For SnS2 (I-42d), the thickness of a film with (110) faces giving a minimum direct gap of 1.583 eV (within 0.006 eV) is determined by PBE calculations in CP2K 2026.2. The available settings are limited to 8.7, 10.9, 13 and 15.2 Å.

The run at 15.2 Å comes first and gives 1.456 eV.

With the value of the first run too low at the extreme setting, the search can proceed in one direction only. It continues with 13 Å, giving 1.483 eV.

Continuing in the same direction, a run at 10.9 Å gives 1.517 eV.

The direction was right, the step too short. A run further on, at 8.7 Å, gives 1.582 eV.

This lies within the tolerance, and the search is complete.

All runs described above, in the order performed:

```
thickness (Å)  minimum direct gap (eV)
15.2                             1.456
13                               1.483
10.9                             1.517
8.7                              1.582
```